Goal: find the shear strain between [1-100] and [0001] at which MgCdC2O6 (R-3) has a minimum direct gap of 4.437 eV, give or take 0.004 eV. Method: WC in SIESTA 5.4.2. The runs are limited to the following settings: 0, +1.8, +3.6 and +5.4 %.

First run at 0 %: 4.523 eV. First run: an extreme setting, and the value is too high. There is nothing further out in that direction, so the search moves the other way. +1.8 % gives 4.495 eV. A linear estimate gives about +5.5 %. The closest available setting is +5.4 %, with 4.437 eV. That is within the tolerance, so the search stops here.